## A target band gap among crystals of two elements

Which of 9 crystals of two elements has a band gap of 4.8 eV, within 0.1 eV? I calculate the band gap with PBE+D3 in PySCF 2.15.1, one candidate at a time. Before these calculations, I relaxed the crystal structures with r2SCAN.

The mean atomic mass of each candidate is already known and is listed below.

| candidate | mean atomic mass (u) |
|---|---|
| AlP (zinc blende) | 28.98 |
| GaP (zinc blende) | 50.35 |
| NaF (rock salt) | 20.99 |
| AlP (wurtzite) | 28.98 |
| BP (zinc blende) | 20.89 |
| MgO (rock salt) | 20.15 |
| SrS (rock salt) | 59.84 |
| InP (zinc blende) | 72.90 |
| Ag2S (Cmcm) | 82.60 |

Within crystals of two elements, the earlier data show that a higher mean atomic mass usually means a smaller band gap. This guides which crystal I look at next.

My first calculation is for BP, and it gives 1.4 eV. The value falls short of the target, so I move to MgO, whose mean atomic mass of 20.15 u is lower. The calculation gives 4.7 eV. That matches the target of 4.8 eV, and I stop after two runs.